Question: which of 9 crystals of space group P3m1 has an elastic constant C13 of 34.58 GPa, within 7.00 GPa? We calculate the elastic constant C13 one candidate at a time, using PBEsol in VASP.

Earlier calculations give the mean nearest-neighbour distance of each candidate. The table below lists them.

| candidate | mean nearest-neighbour distance (Å) |
|---|---|
| NbMoN | 2.110 |
| HfNbCN | 2.254 |
| Ga2SbAsN2 | 2.139 |
| Si3Sn | 2.417 |
| Ga2BiAs | 2.534 |
| TiMoN | 2.066 |
| TaWN | 2.133 |
| Sc2InN3 | 2.100 |
| WMoB | 2.155 |

For crystals of space group P3m1, earlier results link mean nearest-neighbour distance and elastic constant C13. As the mean nearest-neighbour distance rises, the elastic constant C13 usually falls. The choice follows that link.

First up is WMoB, with an elastic constant C13 of 189.40 GPa.

This is too high. So we pick a crystal with a larger mean nearest-neighbour distance: Si3Sn, at 2.417 Å. It gives 32.15 GPa.

This crystal meets the target of 34.58 GPa within the tolerance. We stop here, after two runs.